The task here is to find, among 11 crystals of three elements, a crystal whose minimum direct gap is 0.48 eV within 0.10 eV. Each candidate is calculated in turn with PBE in VASP. As a starting point, earlier calculations supply the volume per atom of each candidate, summarised below.

```
candidate              volume per atom (Å³)
Ta3NbO10 (Pmm2)                       12.75
ScAl3N4 (Cm)                          11.58
LaScO3 (P2/m)                         14.37
TiGeO3 (R-3)                          15.67
TiPtSi (half-Heusler)                 17.09
TiZnBi2 (P3m1)                        30.92
Na3Ag2F5 (Immm)                       14.28
AlH3O3 (P2_12_12_1)                    6.87
Cd2TeS (P-4m2)                        30.89
Pb2SeS (Pmmm)                         28.61
HfMnO3 (R3c)                          12.11
```

For crystals of three elements, earlier results indicate that the minimum direct gap is mostly smaller where the volume per atom is larger. The choice of candidates follows this trend.

The first candidate is TiGeO3. Its minimum direct gap is 1.81 eV.

Too high. Following the rule of thumb, we move to a larger volume per atom and calculate TiPtSi (17.09 Å³), which gives 1.74 eV.

This is too high, so the next candidate should have a larger volume per atom. We take Pb2SeS, with a volume per atom of 28.61 Å³, and obtain 0.40 eV.

With this value inside the tolerance, the search is complete after three runs, and this crystal is the one sought.